### Adjusting the biaxial strain in the (001) plane to obtain a chosen maximum zone-centre phonon frequency without LO shift for SiGe (zinc blende)

The aim is to find the biaxial strain in the (001) plane at which the maximum zone-centre phonon frequency without LO shift of SiGe (zinc blende) reaches 411.77 cm⁻¹, within 0.60 cm⁻¹. Calculations with PBEsol in VASP are used to answer this. Runs can be performed at -0.75, 0, +0.75 and +1.5 %, and at no settings in between.

We start at 0 %, where the calculation yields 407.22 cm⁻¹. The result falls short of the target, and one run is not enough to tell which way to go. At +0.75 %, the second run yields 403.82 cm⁻¹.

A straight line through the last two runs reaches the target at about −1.00 %. The nearest available setting is −0.75 %, which gives 411.88 cm⁻¹. This is within the tolerance of the target, so the search ends here.